## Search for the strain along [11-20] under uniaxial stress that gives Ga6In2Se5S3 (P3m1) a target volume per atom

At which strain along [11-20] under uniaxial stress does Ga6In2Se5S3 (P3m1) have a volume per atom of 24.385 Å³? A deviation of up to 0.020 Å³ is accepted. The search uses PBE+D3(BJ) calculations run in VASP. Runs are possible only at the following settings: -1.6, -0.8, 0, +0.8 and +1.6 %.

Run 1: +1.6 %. Result: 24.691 Å³. The current value is too high. It is known that stretching a crystal usually gives it more volume. The next setting is chosen on that basis. The run uses +0.8 %. It gives 24.593 Å³. A straight line through the last two runs reaches the target at about −0.90 %. The nearest available setting is −0.8 %. It gives 24.381 Å³. This matches the target of 24.385 Å³ closely enough. The search ends.